Our aim is a film height of 4.148 Å for CaH2O2 (single layer), within 0.007 Å, by choosing the biaxial strain in its plane. We find the right setting through PET-OMat-S calculations done with UPET 0.3.1. Calculations can be run only at the settings -3, -1.5, 0, +1.5 and +3 %.

At −3 %, the first calculation yields 4.286 Å.
Too high at the first, end-of-range setting. That leaves settings on one side only. The next, 0 %, gives 4.203 Å.
If we draw a straight line through the last two results, it meets the target near +2.0 %. We therefore run at +1.5 %, the closest available setting, and obtain 4.164 Å.
We moved in the right direction but did not go far enough. The next run is at +3 %, further on, and gives 4.127 Å.
Between +1.5 % and +3 % there is no further setting to try, and the target of 4.148 Å sits between their results without either one being close enough. We therefore report +1.5 %, whose result of 4.164 Å is the closer one. If the value changed linearly between the two, the target would be reached at about +2.1 %.